Which of 12 crystals of the CsCl type reaches a maximum zone-centre phonon frequency without LO shift of 56.5 cm⁻¹, within 8.0 cm⁻¹? To answer this, the maximum zone-centre phonon frequency without LO shift is calculated with SevenNet-0 in SevenNet, one candidate after another. The table below gives the volume per atom of the candidates, taken from earlier calculations.

```
candidate  volume per atom (Å³)
TaRu                     16.095
PdGe                     16.014
AlCo                     11.636
LaZn                     26.563
CoSi                     10.778
NiPt                     13.290
ThLa                     33.616
TiZn                     15.561
NiSn                     16.287
InPd                     18.109
TiIr                     15.209
LaIn                     31.036
```

Previous results for crystals of the CsCl type suggest an opposing trend: where the volume per atom is larger, the maximum zone-centre phonon frequency without LO shift is mostly lower, and the search draws on this.

1. For the first candidate, ThLa, the result is 31.2 cm⁻¹.
2. Since this is too low, a crystal with a smaller volume per atom is taken next: LaZn, with a volume per atom of 26.563 Å³, which gives 97.9 cm⁻¹.
3. A linear estimate from the two latest results gives a volume per atom of about 30.941 Å³ for the target, and LaIn, which at 31.036 Å³ comes nearest among the remaining crystals, gives 61.9 cm⁻¹.

The target is met by LaIn, whose value of 61.9 cm⁻¹ was reached after three runs.